**Adjusting share of Ti replaced by Zr to reach a chosen Young's modulus in Ti4Al3Ga (Pmmm)**

At which share of Ti replaced by Zr does the Young's modulus of Ti4Al3Ga (Pmmm) come to 155.7 GPa, within 1.0 GPa? Calculations with MACE-MPA-0, run in MACE 0.3.16, are used to settle this. The available settings are 25, 50, 75 and 100 %, and runs at any other setting are not possible.

The search begins at 25 %, where the calculation gives 163.9 GPa. With the starting setting at the edge of what is available and its result above the target, the search can only proceed in one direction. It moves to 50 %, where the calculation returns 155.5 GPa. Since the result falls inside the tolerance, the search is complete after two runs. An interpolation between the calculated points places the exact value of 155.7 GPa at about 49.4 %.